# Screening crystals that contain arsenic by band gap

To find which of 11 crystals that contain arsenic reaches a band gap of 2.183 eV (within 0.090 eV), I calculated candidates one after the other using HSE06 in VASP. All structures had been relaxed beforehand with r2SCAN.

The table gives the mean atomic mass, known beforehand, for each candidate.

```
candidate,structure,mean atomic mass (u)
GaIn3As4,P3m1,89
TaNbAsP,Cm,95
Al2AsP,Cm,40
AlTlAsP,R3m,84
Zn4AsPH2O10,P1,29
Al2InBi2As,Cm,110
Ga4AsP3,P-43m,56
GaInAsP,Pmm2,73
YSc2As3,P4/mmm,67
Sc5GaAs6,P4/mmm,62
Nb2As3P,Cm,74
```

Among crystals that contain arsenic, a higher mean atomic mass has mostly gone with a smaller band gap in earlier results. That steered which candidate I picked next.

Ga4AsP3 came first and gave 1.952 eV.

Too low, so I picked Al2AsP, whose mean atomic mass of 40 u is lower. Its result was 2.133 eV.

That matches the target of 2.183 eV, so the search among the crystals ended here after two runs.